### Biaxial strain in the (001) plane needed for ZnBeTeS (Cm) to reach a target strain normal to the plane

Calculations with PBEsol in GPAW were run to find the biaxial strain in the (001) plane that brought the strain normal to the plane of ZnBeTeS (Cm) to 0.7 % within 0.1 %. Only the settings -1.6, -0.8, +0.8 and +1.6 % were available for runs.

The starting point was +0.8 %. The result was −0.7 %. The last result was too low. The next setting, −1.6 %, was chosen on the side indicated by the fact that a crystal that is stretched in a plane usually gets thinner across it. It gave 1.3 %. By linear estimate from the two latest runs, the target lay near −0.88 %. The next run used −0.8 % and gave 0.7 %. This satisfied the target value, 0.7 %, within the tolerance. The search was stopped after three runs.

The runs described above are listed below in the order in which they were carried out.

```
strain (%),normal strain (%)
0.8,-0.7
-1.6,1.3
-0.8,0.7
```